Searching among crystals that contain barium for a chosen formation energy

Which of 12 crystals that contain barium comes to a formation energy of −0.62 eV/atom, within 0.10 eV/atom, is found by calculating the candidates one after another with PBEsol in VASP 6.6.1. Previous calculations have established the volume per atom of every candidate. These values are collected in the following table.

| candidate | structure | volume per atom (Å³) |
|---|---|---|
| BaZrAl2O6 | P4/mmm | 10.458 |
| Ba2CuIO2 | R-3m | 26.831 |
| Ba3TiAl2O8 | Cm | 14.431 |
| BaSrNCl | R3m | 24.745 |
| BaSrBi3Sb3 | P-4m2 | 30.386 |
| BaAlAg2 | R-3m | 26.052 |
| BaCaSnO4 | Cmc2_1 | 15.012 |
| Ba2Ni2S2OF2 | I4/mmm | 16.326 |
| K5BaSrSb3 | I-4m2 | 42.050 |
| Ba4Si7Ge | C2 | 25.199 |
| BaZr2SnO6 | Amm2 | 14.589 |
| Ba2LaCo3O7 | Pmmm | 13.187 |

Previous results for crystals that contain barium point to a pattern. Those with a larger volume per atom tend to have a higher formation energy, and this pattern steers the search.

Starting with BaCaSnO4, we find a formation energy of −2.46 eV/atom. This is too low, so the next candidate should have a larger volume per atom: Ba2CuIO2, with 26.831 Å³. It gives −2.05 eV/atom. Too low, so we move to a larger volume per atom. The choice is K5BaSrSb3, whose volume per atom is 42.050 Å³, and its result is −0.59 eV/atom. This is close enough to the target of −0.62 eV/atom, so this crystal is the one the search was looking for, found after three runs.